The task: find the biaxial strain in the (110) plane that gives RuSi (P2_13) a volume per atom of 13.033 Å³, within 0.020 Å³. We calculate with MACE-MPA-0 in MACE. The runs exist for -0.75, 0, +0.75 and +1.5 %, and for no other settings.

We start at 0 %. The result is 13.160 Å³. Our current result is too high. Because stretching a crystal usually gives it more volume, we choose −0.75 % next. That run gives 13.024 Å³. This meets the target of 13.033 Å³. The search ends. We interpolate between the runs. Exactly 13.033 Å³ comes at about −0.700 %.